At which strain along [010] under uniaxial stress does the volume per atom of TiCoPt2Si4 (Pm) come to 14.69 Å³, within 0.01 Å³? Calculations with PBE in VASP are used to answer this. The available settings are limited to -1.5, -0.75, 0, +0.75 and +1.5 %.

The first run, at -1.5 %, gives 14.59 Å³. So far the result is too low. It is known that stretching a crystal usually gives it more volume. This points to -0.75 % as the next setting, and it gives 14.62 Å³.

The linear estimate from the last two runs is about +1.00 %. The closest setting that can be run is +0.75 %, and it gives 14.69 Å³. The result lies close enough to the target of 14.69 Å³, so no further run is needed.